Searching films with (100) faces for a target ionisation energy

One candidate at a time, PBE calculations in CP2K give the ionisation energy of 13 films with (100) faces, with the aim of reaching 6.923 eV within 0.100 eV. All structures used here had first been relaxed with PBEsol.

Values of the band gap for all candidates come from earlier calculations and are shown here.

<table>
<tr><th>candidate</th><th>crystal structure</th><th>film</th><th>band gap (eV)</th></tr>
<tr><td>Cd2PbS3(100)</td><td>Imm2</td><td>8.4 Å</td><td>1.78</td></tr>
<tr><td>Si2GeC(100)</td><td>Pmn2_1</td><td>10.1 Å</td><td>0.30</td></tr>
<tr><td>LiInO2(100)</td><td>I4_1/amd</td><td>10.8 Å</td><td>1.90</td></tr>
<tr><td>SiGe(100)</td><td>I-4m2</td><td>5.9 Å, H-capped</td><td>1.49</td></tr>
<tr><td>Al3Ga2Sb5(100)</td><td>C2</td><td>14.5 Å</td><td>0.39</td></tr>
<tr><td>SiGe2Sn(100)</td><td>Pmn2_1</td><td>4.1 Å, H-capped</td><td>1.91</td></tr>
<tr><td>ZnGeN2(100)</td><td>Pna2_1</td><td>10.9 Å</td><td>1.15</td></tr>
<tr><td>BaSrTiO4(100)</td><td>I4mm</td><td>9.8 Å</td><td>1.73</td></tr>
<tr><td>LaYV2O8(100)</td><td>I-4m2</td><td>7.3 Å</td><td>3.12</td></tr>
<tr><td>GaIn2As3(100)</td><td>Imm2</td><td>6.3 Å</td><td>0.35</td></tr>
<tr><td>Al2O3(100)</td><td>C2/m</td><td>5.7 Å</td><td>4.30</td></tr>
<tr><td>CaLi2GeO4(100)</td><td>I-42m</td><td>12.8 Å</td><td>3.59</td></tr>
<tr><td>ZrGeO4(100)</td><td>I-4m2</td><td>7.6 Å</td><td>2.79</td></tr>
</table>

For films with (100) faces, earlier results indicate that the band gap and the ionisation energy tend to rise together: a larger band gap mostly means a higher ionisation energy. The choice of candidates follows this. Al2O3(100) is calculated first. Its ionisation energy is 7.166 eV. This is too high, so a crystal with a smaller band gap is next: CaLi2GeO4(100), whose band gap is 3.59 eV. It gives 6.992 eV. With this, the search has found the crystal it was looking for after two runs.